At what pressure is the band gap of Li2WSnO6 (P4/m) equal to 2.31 eV, within 0.02 eV? We settle this with PBEsol calculations in Quantum ESPRESSO. In this set of calculations, runs are possible at 0, 2.5, 5 and 10 GPa and nowhere in between.

The first run, at 0 GPa, gives 2.21 eV. We started at the edge of the range and landed too low. From here the search can only go one way, so we try 5 GPa. This gives 2.40 eV.

The last two runs, joined by a straight line, point to roughly 2.6 GPa. We take 2.5 GPa, the nearest option, which gives 2.31 eV. This is within the tolerance, and no further runs are needed.